Exercise: at which thickness of a film with (11-20) faces does the density of states near the Fermi level of Zr2S (CdI2 type) reach 0.964 states/eV per atom, within 0.030 states/eV per atom? Calculations with HISS in the unnamed plane-wave code answer this. The geometries come from an earlier relaxation with another method, r2SCAN. The available settings are limited to 3.5, 7, 10.6 and 14.1 Å.

A first run at 7 Å yields 0.510 states/eV per atom. One run below the target fixes no direction, so a second is made at 3.5 Å, giving 0.976 states/eV per atom. This lies within the tolerance, so the search ends after two runs.